In this section I look among 12 crystals that contain strontium for one whose formation energy is −2.906 eV/atom, to within 0.100 eV/atom. Each candidate was calculated in turn with MACE-MPA-0, using MACE 0.3.16. I begin with the mean nearest-neighbour distance of the candidates, known from earlier calculations and given in the table below.

```
candidate,structure,mean nearest-neighbour distance (Å)
Sr3Ti2PbO9,P4/mmm,2.1433
BaSrNi2S6,P-3m1,2.4722
Rb3Sr,Cu3Au type,4.8624
Sr2ZrGeO6,Fm-3m,2.1175
SrZrGa4Pd4,P4mm,2.6279
SrGaIn,Pnma,3.0049
SrLi2TaNbO7,P4/mmm,2.0600
SrLa2SnO6,R32,2.1705
SrCaTi2O6,P4mm,2.0358
Sr2ZrPbO6,Amm2,2.1858
Sr2TiRuO6,P4/mmm,2.1277
SrIr2,cubic Laves,2.8967
```

In earlier results for crystals that contain strontium, the mean nearest-neighbour distance and the formation energy have mostly risen together, a larger mean nearest-neighbour distance going with a higher formation energy. I follow this trend in picking the next candidate.

1. The first candidate is BaSrNi2S6, with a formation energy of −0.893 eV/atom.
2. As the value is too high, I went on to SrCaTi2O6, whose mean nearest-neighbour distance of 2.0358 Å is smaller. The calculation gives −3.267 eV/atom.
3. A linear estimate from the last two results places the target near a mean nearest-neighbour distance of 2.1022 Å. The closest remaining candidate is Sr2ZrGeO6 (2.1175 Å), which gives −2.912 eV/atom.

With this, I have found the crystal sought. The search took three runs.